Using the unnamed code with PBE, we calculate the ionisation energy of 10 films that contain oxygen one at a time, until one reaches 7.1 eV within 0.1 eV.

Earlier calculations give the band gap of each candidate, listed below.

```
candidate          crystal structure                    film  band gap (eV)
BaSr2CaO4(11-20)                   –  8 Å, Ca at the surface           1.92
Ni2O3(0001)                     R-3c                   4.4 Å           0.39
MgBe3O4(11-20)                  P3m1                   7.2 Å           3.92
BaSrO2(11-20)                   R-3m                   5.7 Å           0.92
Na2Nb2SeO5(10-11)                  –  9 Å, Se at the surface           2.46
Mg2SnO4(100)                    Pbam                   7.8 Å           1.73
MgGeO3(001)                     C2/m                   5.7 Å           1.69
HfO2(001)                     P2_1/c                   7.9 Å           4.28
NaLaO2(110)                        –  8 Å, La at the surface           1.69
HfNbO4(010)                     Pmmn                   7.2 Å           0.15
```

Earlier results for films that contain oxygen show that those with a larger band gap mostly have a higher ionisation energy. This guides the choice of candidates.

1. For HfNbO4(010), the first candidate, the result is 3.3 eV.
2. Too low. Moving to a larger band gap, we try MgBe3O4(11-20) (3.92 eV) and get 6.0 eV.
3. Since the result falls short, the next pick has a larger band gap: HfO2(001) at 4.28 eV, yielding 7.1 eV.

The search is therefore over: this crystal meets 7.1 eV.